Which pressure gives the wanted minimum optical phonon frequency for NiPdSi2 (P4mm)

The minimum optical phonon frequency of NiPdSi2 (P4mm) should come to 159.9 cm⁻¹, within 0.5 cm⁻¹. The question is which pressure achieves this. Runs with PBEsol in VASP 6.6.1 are used to find out. The search is limited to 0, 1.5, 3 and 4.5 GPa. Runs cannot be made at any other setting.

The first run is at 0 GPa. It gives 152.9 cm⁻¹. No setting lies past the one used first. That first value was too low. The search can therefore move in one direction only. It moves to 3 GPa, which gives 158.3 cm⁻¹. The last two runs define a straight line. It meets the target near 3.9 GPa. The run is made at 4.5 GPa, the nearest setting, and gives 160.9 cm⁻¹. 3 GPa and 4.5 GPa are neighbouring settings. The target of 159.9 cm⁻¹ lies between their results. Neither result is within the tolerance. The closest is 4.5 GPa, at 160.9 cm⁻¹. A straight line between the two results reaches the target at about 3.9 GPa.